Selecting one of the crystals that contain indium by its elastic constant C33

Among 16 crystals that contain indium, we seek one whose elastic constant C33 is 256 GPa, to within 10 GPa. Each candidate is calculated in turn with PET-OMAD-S+D3(BJ), using UPET. Earlier calculations provide the formation energy for every candidate. These values are collected below.

| candidate | structure | formation energy (eV/atom) |
|---|---|---|
| In5SbAs2P2 | I-4m2 | -0.0925 |
| Ga2InSb3 | P3m1 | -0.0243 |
| Sc5In3N8 | P3m1 | -1.2437 |
| YInN2 | I4_1/amd | -0.9734 |
| Ga6InN7 | R3m | -0.5546 |
| In4GeP2Te | I-42m | -0.0727 |
| In7Sb2As5 | R3m | -0.0702 |
| ScAl2InN4 | P-42m | -1.1683 |
| In4GeSb2Te | I-42m | -0.0111 |
| Y2Al5InN8 | R-3m | -1.2400 |
| NaInCd2Se4 | I-42m | -0.5851 |
| Y2GaInN4 | P-42m | -0.9107 |
| Al2InSb2As | I-4m2 | -0.0848 |
| Al4In3As4P3 | R3m | -0.2635 |
| AlGaIn4P6 | P3m1 | -0.2199 |
| LuInN2 | I4_1/amd | -0.8525 |

The choice is guided by a tendency seen in earlier results for crystals that contain indium: a higher formation energy mostly goes with a lower elastic constant C33.

For Sc5In3N8, the first candidate, the elastic constant C33 is found to be 285 GPa. The value lies above the target, which points to a crystal with a higher formation energy. For ScAl2InN4, with -1.1683 eV/atom, the result is 253 GPa. This meets the requirement, and the search is complete after two runs.